The question addressed is at which share of In replaced by Mg the mean nearest-neighbour distance of In3Sn (Cmmm) reaches 3.201 Å, within 0.009 Å. This is answered by PBE calculations in VASP 6.6.1. For this question, results can be obtained at 0, 33.3, 66.7 and 100 % only.

A first run was made at 0 %, giving 3.355 Å.

The first run was made at an end of the available range, and the value obtained was too high. Only settings on one side therefore remain, and 66.7 % is used next. A value of 3.195 Å is obtained. As the target is reached within the tolerance, the search is stopped. Two runs were made in all.